The aim is to find the number of layers for which HfS2 (CdI2 type) has an electron affinity of 5.225 eV, to within 0.006 eV. Calculations with MS2, carried out in GPAW, serve this purpose. The atomic positions and cell shapes were taken from earlier relaxations carried out with PBE+D3(BJ). For this purpose, computations are limited to the values 1, 2, 3 and 5 layers.

The starting point is 3 layers, which gives 5.255 eV. The value exceeds the target, but one run gives no indication of the direction to take. A second run at 2 layers gives 5.224 eV. With this result the target of 5.225 eV is met within the tolerance, and the search is complete.